For PdTe2 (single layer), we vary the biaxial strain in its plane and calculate the maximum zone-centre phonon frequency without LO shift with PBEsol in VASP until it meets 232 cm⁻¹, within 1 cm⁻¹. The search is limited to the settings -2, -1, 0, +1 and +2 %.

A first run at -1 % returns 229 cm⁻¹. To find the direction after a result below the target, we run at -2 % and obtain 232 cm⁻¹. The target of 232 cm⁻¹ is met within the tolerance, so no further run is needed.